For PbSe (rock salt), the question is which shear strain ε_xy gives an energy above the undeformed crystal of 1.0 meV/atom within 0.1 meV/atom. Each run is an r2SCAN calculation in the unnamed code. The answer is limited to the computed settings, which are +0.29, +0.57, +0.86, +1.14, +1.43, +1.71 and +2 %.

Starting at +0.29 %, the run gives 0.1 meV/atom.

The last result is too low. As the energy rises as the crystal is deformed further, the next candidate is +0.57 %, whose run gives 0.2 meV/atom.

Since the last step fell short in the right direction, the search moves on to +0.86 %. The result is 0.5 meV/atom.

The last step went the right way but not far enough, so +1.14 % is next. It gives 0.9 meV/atom.

The result meets the target of 1.0 meV/atom within the tolerance. The search is complete.

All runs described above are listed below in the order in which they were made.

| strain (%) | energy above the undeformed crystal (meV/atom) |
|---|---|
| 0.29 | 0.1 |
| 0.57 | 0.2 |
| 0.86 | 0.5 |
| 1.14 | 0.9 |